**Finding the pressure at which InAlN2 (P-6m2) reaches a target lattice parameter c**

For InAlN2 (P-6m2), which pressure brings the lattice parameter c to 4.436 Å? We accept a result within 0.008 Å. Calculations are done with r2SCAN, using VASP 6.6.1. Only 0, 4, 8 and 16 GPa can be used as settings.

We start at 0 GPa. The result is 4.603 Å. We try 4 GPa next, because the value is too high and pressure usually shortens the lattice parameters. The run gives 4.552 Å. The linear estimate from the last two runs is about 13.1 GPa. We take 16 GPa, the closest available setting. The result is 4.437 Å. This is within the tolerance. The search ends after three runs.